# The ionisation energy across films that contain lithium and the search for a target value

Among 10 films that contain lithium, we look for an ionisation energy of 4.22 eV, allowing a tolerance of 0.10 eV. The ionisation energy is computed with SCAN in VASP, one candidate at a time. The geometries were taken from a preceding relaxation with PBE. The table below lists the band gap of the candidates, as obtained in earlier calculations.

```json
[
  {"candidate": "Li2ScBiS4(010)", "crystal structure": "C2/m", "film": "7.6 Å", "band gap (eV)": 2.595},
  {"candidate": "Li2AgSb(100)", "crystal structure": "Cmcm", "film": "12.1 Å", "band gap (eV)": 0.496},
  {"candidate": "Li4In2Te3(111)", "crystal structure": "–", "film": "11 Å, In at the surface", "band gap (eV)": 1.951},
  {"candidate": "LiBiI4(110)", "crystal structure": "Imma", "film": "12.5 Å", "band gap (eV)": 2.046},
  {"candidate": "Li2PdH4(101)", "crystal structure": "I4/mmm", "film": "11.0 Å", "band gap (eV)": 2.080},
  {"candidate": "LiZnSb(10-10)", "crystal structure": "P6_3mc", "film": "7.7 Å", "band gap (eV)": 0.376},
  {"candidate": "Na2Li4Te3(111)", "crystal structure": "–", "film": "11 Å, Na at the surface", "band gap (eV)": 2.052},
  {"candidate": "Li4Cu2Te3(111)", "crystal structure": "–", "film": "11 Å, Cu at the surface", "band gap (eV)": 1.115},
  {"candidate": "CsLiBr2(100)", "crystal structure": "P4/nmm", "film": "15.7 Å", "band gap (eV)": 4.912},
  {"candidate": "LiBeAs(100)", "crystal structure": "P4/nmm", "film": "7.5 Å", "band gap (eV)": 1.638}
]
```

Earlier results for films that contain lithium show that those with a larger band gap mostly have a higher ionisation energy. This tendency guides the choice among the candidates. For Li4Cu2Te3(111), the first candidate, the ionisation energy comes out as 5.14 eV. The result lies above the target. Moving to a smaller band gap, we calculate LiZnSb(10-10) (band gap 0.376 eV) and find 4.21 eV. With this result, the crystal sought has been found, after two runs in total.